# A crystal with a given bulk modulus among crystals of space group Cm

Which of 11 crystals of space group Cm has a bulk modulus of 47 GPa, within 1 GPa? The bulk modulus is calculated one candidate at a time with Stillinger-Weber in LAMMPS. Earlier calculations give the mean nearest-neighbour distance for each candidate. These values are listed below.

```
candidate     mean nearest-neighbour distance (Å)
Zn3Cd2SeS4                                   2.40
Cd2SeS                                       2.55
Zn2TeSe                                      2.51
Hg2SeS                                       2.56
Zn3CdHg4Te8                                  2.71
Zn5Te2Se2S                                   2.46
Cd6Te5Se                                     2.74
Zn5CdTe3Se3                                  2.52
Zn4Te3S                                      2.50
Zn4CdTe2Se2S                                 2.48
Zn2SeS                                       2.38
```

The choice is guided by earlier results for crystals of space group Cm. In these, the bulk modulus is mostly lower where the mean nearest-neighbour distance is larger. A first calculation on Hg2SeS gives 59 GPa. This is too high. A crystal with a larger mean nearest-neighbour distance is next: Zn3CdHg4Te8, with 2.71 Å. It gives 47 GPa. That is within the tolerance, so this crystal is the one sought. The search took two runs.